### Finding the biaxial strain in the (010) plane that gives VNiPt (Imm2) a chosen density

I looked for the biaxial strain in the (010) plane at which the density of VNiPt (Imm2) reaches 12.93 g/cm³, within 0.02 g/cm³, by calculating it with PBE in VASP. Only -3.6, -2.4, -1.2 and 0 % can be used as settings.

I started at -3.6 %, which gives 13.19 g/cm³.

I found the value to be too high. As stretching a crystal usually lowers its density, the next setting to try was -1.2 %, and it gave 12.94 g/cm³.

The value is within the tolerance, so the search was complete after two runs.